Which strain along [001] under uniaxial stress gives ZrHfCN (P2/m) a density of 10.283 g/cm³? A deviation of up to 0.004 g/cm³ is accepted. The density is calculated with PBEsol in VASP. The available settings are -1.5, -1, -0.5 and 0 %. No others can be computed.

The first setting tried is -1 %. It yields 10.253 g/cm³. So far the result is too low. We know that stretching a crystal usually lowers its density. That points to -1.5 %, which gives 10.281 g/cm³. This meets the target, 10.283 g/cm³, within the tolerance. The search took two runs.